Here there are 14 crystals that contain gold, and the goal is the one whose density comes to 9.79 g/cm³, within 0.30 g/cm³. Each candidate is calculated separately with PBE, using CP2K. To guide the choice, this is the mean atomic mass of every candidate, already known:

```
candidate    structure  mean atomic mass (u)
Ca2AuGe           Amm2                    87
CuAu2Sn          P-6m2                   144
Sr2CrAuO4       P4/mmm                    61
In2NiAu           P2/m                   121
AgAu3Se2          R-3m                   143
ZnAu3       Cu3Au type                   164
AlAuSe2           P3m1                    95
Hf4Al6CuAu        C2/m                    95
InAuSn2          P-3m1                   137
CsAuBr3           C2/m                   114
AuBi2           P6/mmm                   205
MnAu         CsCl type                   126
Al2CuAu          P-3m1                    79
LiAu         CsCl type                   102
```

Earlier results for crystals that contain gold show that a higher mean atomic mass mostly goes with a higher density, and we use that to pick the next candidate. We start with ZnAu3, and its density comes out as 15.94 g/cm³. The result is too high, so a crystal with a lower mean atomic mass comes next: Ca2AuGe, with a mean atomic mass of 87 u. It gives 5.64 g/cm³. Following a straight line through the last two results lands at a mean atomic mass near 118 u. In2NiAu, at 121 u, is the nearest remaining match, and it gives 9.84 g/cm³. So this is the crystal we were looking for.